This search goes through 11 crystals that contain selenium looking for a maximum zone-centre phonon frequency without LO shift of 225.91 cm⁻¹ (tolerance 4.00 cm⁻¹). Each candidate is calculated on its own, using MACE-MPA-0+D3(BJ) in MACE. From earlier calculations we already know the bulk modulus for every candidate. Here they are:

```
candidate,structure,bulk modulus (GPa)
ZrSn3Se8,P-3m1,26
Zn5CdSe2S4,P3m1,69
Mg3ZnSe4,P3m1,53
HfPtSe3S,Pm,46
Ga4Se3S,P3m1,37
Ga8Te2Se3S3,P3m1,34
TiSn2SeS5,P3m1,37
Cs2PbSe3,C2/m,15
Zr2Hf3Se7S3,P3m1,32
Ga8Te3Se3S2,P3m1,33
ScSb3Te2Se4,R3m,31
```

The choice is guided by earlier results for crystals that contain selenium, where a higher bulk modulus mostly came with a higher maximum zone-centre phonon frequency without LO shift.

Zn5CdSe2S4 goes first and gives 335.39 cm⁻¹.

Since the value exceeds the target, the next candidate is Ga4Se3S, whose bulk modulus is lower at 37 GPa. Its result is 313.97 cm⁻¹.

Too high, so we chose Cs2PbSe3, with a lower bulk modulus of 15 GPa. It gives 201.54 cm⁻¹.

Drawing a straight line through the two latest points suggests a bulk modulus near 20 GPa. So next is ZrSn3Se8 (26 GPa): 227.59 cm⁻¹.

This one fits 225.91 cm⁻¹ within the tolerance, so the search ends here after four runs.